Finding the pressure that gives Ca3H2I4 (I4/mmm) the wanted volume per atom

Using UPET 0.3.1 with PET-MAD-S 1.6, I looked for the pressure at which the volume per atom of Ca3H2I4 (I4/mmm) came to 33.381 Å³, allowing a deviation of 0.400 Å³. Runs were possible at 0, 1.5, 3 and 6 GPa and at no other settings.

At 0 GPa, the first result was 38.903 Å³. With the result too high, I used the fact that pressure lowers the volume per atom to pick the side of the next step. 1.5 GPa gave 35.601 Å³.

Drawing a straight line through the last two results put the target at roughly 2.5 GPa, so I ran the closest available setting, 3 GPa. It gave 33.352 Å³. With that run inside the tolerance, the search was complete after three runs.